Target for this search: a density of 5.15 g/cm³ for CsIO3 (R3m), within 0.01 g/cm³, set by choosing the biaxial strain in the (0001) plane. The runs are done with r2SCAN in VASP 6.6.1. The available settings are -2.4, -1.6, -0.8 and 0 %, and runs at settings in between are not possible.

At −0.8 %, the first result is 5.05 g/cm³. So far the result is too low. It is known that stretching a crystal usually lowers its density. Following this, the search moves to −2.4 % and obtains 5.15 g/cm³. Being within the tolerance, this result concludes the search.